The task is to find a crystal with a formation energy of -0.350 eV/atom, within 0.070 eV/atom, among 12 crystals that contain niobium. Each candidate is calculated separately with PBE in VASP. Previous calculations supply the mean nearest-neighbour distance for all candidates. They are listed below.

```
candidate	structure	mean nearest-neighbour distance (Å)
Nb2VSbO10	Pm	1.873
HfNbGe2O8	P-4m2	1.955
Hf3NbN4	Pm-3m	2.254
Ta2NbMo2C5	I4/mmm	2.204
HfTi2NbN4	P2/m	2.166
CaNb2Pb3O9	P-3m1	2.122
TaNbO5	I4mm	1.916
HfNbIn2Si2	P-3m1	2.761
NbBiSe4	Cmmm	2.634
Nb2AsPO10	P-4m2	1.663
Ta2Nb4AsP5	Cm	2.545
TaNb2WB4	R3m	2.278
```

Earlier results for crystals that contain niobium show that those with a larger mean nearest-neighbour distance mostly have a higher formation energy. This trend guides the choice of the next candidate.

For Nb2AsPO10, the first candidate, the calculation yields -2.206 eV/atom. The value lies below the target. A larger mean nearest-neighbour distance is called for, and TaNb2WB4, at 2.278 Å, gives -0.534 eV/atom. This is too low, so a crystal with a larger mean nearest-neighbour distance comes next. It is Ta2Nb4AsP5, with a mean nearest-neighbour distance of 2.545 Å, and it gives -0.943 eV/atom. The result for Ta2Nb4AsP5 moved away from the target, against the rule of thumb. The mean nearest-neighbour distance is evidently not all that counts. The search continues. The next candidate, HfNbIn2Si2, has a larger mean nearest-neighbour distance of 2.761 Å, since the last result was too low. It gives 0.130 eV/atom. Through the two latest results we draw a straight line, which meets the target near a mean nearest-neighbour distance of 2.664 Å. We take NbBiSe4, with 2.634 Å, and obtain -0.347 eV/atom. The result falls within the tolerance around the target. This crystal is therefore the one looked for, found after five runs.